## Finding the biaxial strain in the (001) plane that gives K2GeAs2 (Ibam) the wanted mean nearest-neighbour distance

This search looks for the biaxial strain in the (001) plane at which the mean nearest-neighbour distance of K2GeAs2 (Ibam) hits 2.855 Å to within 0.002 Å, using MACE-MPA-0 as implemented in MACE 0.3.16. Calculations can be done at 0, +1, +2 and +3 %, and at no other setting.

Our first setting is +3 %. It gives 2.886 Å. Our last value was too high, and since stretching a crystal usually moves its atoms apart, we know where to look next. The run at +2 % gives 2.870 Å. From the last two runs, a straight line predicts the target at roughly +1.1 %. The nearest setting on offer is +1 %. It yields 2.854 Å. This is close enough to the target of 2.855 Å, and the search stops after three runs.